Among 11 films with (100) faces, one with an ionisation energy of 6.04 eV, within 0.10 eV, was sought. Each candidate was calculated in turn with HSE06@PBE in GPAW 26.7.0. The crystal structures had been relaxed with PBEsol beforehand. Each candidate's band gap, known from previous calculations, is shown in the table below.

| candidate | crystal structure | film | band gap (eV) |
|---|---|---|---|
| SnSiO4(100) | Pmn2_1 | 7.4 Å | 2.24 |
| LiBiTeSe(100) | Pmn2_1 | 6.7 Å | 1.07 |
| AlInAg2Se4(100) | I-4 | 9.0 Å | 1.48 |
| ZnTl2GeSe4(100) | I-42m | 4.0 Å | 1.45 |
| ZrSiO4(100) | I-4m2 | 5.6 Å | 5.04 |
| Al4GaAs5(100) | Imm2 | 4.0 Å | 2.53 |
| Mg3H2Cl4(100) | I4/mmm | 7.3 Å | 5.68 |
| HfSnO4(100) | Cmmm | 10.2 Å | 2.83 |
| NaN3(100) | C2/m | 17.7 Å | 5.37 |
| HfGeO4(100) | I-4m2 | 3.8 Å | 4.97 |
| Al3In2AsP4(100) | Imm2 | 6.0 Å | 1.13 |

The candidates were ordered using earlier results for films with (100) faces: in those, a larger band gap mostly meant a higher ionisation energy.

The calculation for LiBiTeSe(100), taken first, gave 5.18 eV.

The result was too low. Next came SnSiO4(100), with a larger band gap of 2.24 eV, which gave 7.85 eV.

Drawing a straight line through the last two results gave a band gap of about 1.45 eV. ZnTl2GeSe4(100), at 1.45 eV, was closest among those left and gave 5.95 eV.

That result was within the tolerance, and the search among the crystals ended with this one.